Using PBEsol+D3(BJ) in SIESTA, we compute the effective hole mass of 10 crystals that contain aluminium one by one until a candidate reaches 0.22 mₑ within 0.04 mₑ.

For each candidate, the minimum direct gap is known from earlier calculations, as the following table shows.

<table>
<tr><th>candidate</th><th>minimum direct gap (eV)</th></tr>
<tr><td>Al4GaSb2As3 (I-4m2)</td><td>0.73</td></tr>
<tr><td>AlBSbP (P3m1)</td><td>1.26</td></tr>
<tr><td>MgAl2SiO6 (P-3m1)</td><td>1.51</td></tr>
<tr><td>Al5SbAs4 (R3m)</td><td>0.90</td></tr>
<tr><td>AlGa2InO6 (Cm)</td><td>2.27</td></tr>
<tr><td>Al5As2P3 (R3m)</td><td>2.22</td></tr>
<tr><td>Al3Sb2As (I-4m2)</td><td>0.99</td></tr>
<tr><td>Al4Sb2AsP (Pm)</td><td>0.63</td></tr>
<tr><td>Ga3AlN4 (I-42m)</td><td>2.48</td></tr>
<tr><td>AlGa6Sb2As5 (Cm)</td><td>0.34</td></tr>
</table>

The choice follows a trend from earlier results: among crystals that contain aluminium, a larger minimum direct gap mostly comes with a larger effective hole mass. The search begins with AlBSbP, which yields 0.28 mₑ. Since the result is too high, the next candidate has a smaller minimum direct gap. Al3Sb2As (0.99 eV) gives 0.19 mₑ. The crystal thus meets the target of 0.22 mₑ, and no further candidate is needed.